This section determines the biaxial strain in the (0001) plane for which BaSr2P2O8 (R-3m) attains a band gap of 5.16 eV, to within 0.02 eV, using PBE calculations in VASP. The calculations are possible at the settings 0, +1.5, +3 and +4.5 % and at no others.

The search begins at +3 %, where the result is 4.99 eV. The value lies below the target. Since one run alone does not indicate the direction to take, a second calculation is done at +4.5 %, which gives 4.82 eV. By a linear estimate from the two most recent runs, the target lies at about +1.5 %. The calculation at the nearest available setting, +1.5 %, gives 5.15 eV. The value now agrees with the target of 5.16 eV within the tolerance, and the search is complete after three runs.